Which of the crystals that contain iron has the wanted band gap

The target is a band gap of 3.17 eV, within 0.10 eV. There are 15 crystals that contain iron to choose from. Candidates are calculated one by one, using PBE0 in VASP 6.6.1. The crystal structures were relaxed beforehand with PBEsol.

Each candidate comes with a known mean atomic mass. The values are listed here.

```
candidate	mean atomic mass (u)
NbFeSb (half-Heusler)	90
FePdAs2Se2 (P2_1)	78
K2FeO4 (Cmcm)	28
ScFeBi2O6 (R3)	61
FeF2 (P4_2/mnm)	31
TiFe2PbO6 (R3)	46
LiFePO4 (Pnma)	23
FeS2 (Pnnm)	40
Rb2FeO4 (Cmcm)	42
FeSe2 (Pnnm)	71
FeCu2SnS4 (Fmm2)	54
Na2FeO4 (Cmcm)	24
TaFeSb (half-Heusler)	120
FePO4 (P3_121)	25
BaMgFeH6 (F-43m)	25
```

Earlier results for crystals that contain iron show a trend. Those with a higher mean atomic mass mostly have a smaller band gap. This guides the choice. The first calculation is for BaMgFeH6. It gives a band gap of 4.13 eV. The result is above the target. A crystal with a higher mean atomic mass is needed. TiFe2PbO6 has a mean atomic mass of 46 u, and it gives 3.22 eV. That is close enough to 3.17 eV. So this crystal is the answer. It took two runs.